The question here is which biaxial strain in its plane gives GeSe (single layer) an electron affinity of 3.635 eV, within 0.010 eV. It is answered by a series of LDA calculations in GPAW 26.7.0. Calculations are available only at the settings 0, +0.8, +1.6 and +3.2 %.

The search begins at +3.2 %, where the result is 3.820 eV. First run: extreme setting, value too high. Only the settings on one side remain, so +0.8 % comes next. Result: 3.638 eV. That result is within the tolerance, and the search is complete after two runs.